# Biaxial strain in the (001) plane as a control parameter for the mean nearest-neighbour distance of ZnNi4O5 (Immm)

The question addressed here is the biaxial strain in the (001) plane needed for the mean nearest-neighbour distance of ZnNi4O5 (Immm) to reach 2.0951 Å within 0.0007 Å. It is answered by rigid-ion Morse calculations run in LAMMPS. Calculations are available only at 0, +1, +2 and +3 %.

The first run, at 0 %, gives 2.0905 Å. It is known that stretching a crystal usually moves its atoms apart. Given a result that is too low, the search continued with +1 %, which gave 2.0948 Å. The value falls within the tolerance, which ends the search after two runs.